Searching crystals that contain niobium for a crystal with a given density of states near the Fermi level

Among 10 crystals that contain niobium, the search looks for one with a density of states near the Fermi level of 0.34 states/eV per atom, within 0.01 states/eV per atom. Each candidate is calculated separately with RPBE in Quantum ESPRESSO. Before these calculations, all structures had been relaxed with PBEsol. For all candidates, the mean atomic mass is known beforehand:

| candidate | mean atomic mass (u) |
|---|---|
| TiNbSn2O6 (I4mm) | 47.42 |
| Ti3NbGe4 (Pmmm) | 65.88 |
| Nb2WCN2 (P3m1) | 68.28 |
| TiNbO4 (I-4m2) | 34.13 |
| TiNbAlC (P-6m2) | 44.94 |
| HfNbN2 (P-6m2) | 74.85 |
| Ti2Nb2VN5 (I4mm) | 40.25 |
| TaNb2CN2 (P3m1) | 67.80 |
| HfNb2CN2 (I4/mmm) | 67.39 |
| Ti3NbSi4 (Pmmm) | 43.61 |

The choice of candidate follows a trend from earlier results for crystals that contain niobium: where the mean atomic mass is higher, the density of states near the Fermi level is mostly lower.

The search starts with TiNbO4, which gives 0.54 states/eV per atom. With the value too high, TiNbSn2O6 follows, with a higher mean atomic mass of 47.42 u. It yields 0.23 states/eV per atom. Drawing a straight line through the last two results places the target near a mean atomic mass of 42.70 u. Next is Ti3NbSi4 (43.61 u), which gives 0.58 states/eV per atom. Linear estimate from the last two results: a mean atomic mass of about 46.22 u. Nearest candidate left: TiNbAlC, with 44.94 u, giving 0.34 states/eV per atom. This crystal is the one that was looked for, and the search ends after four runs.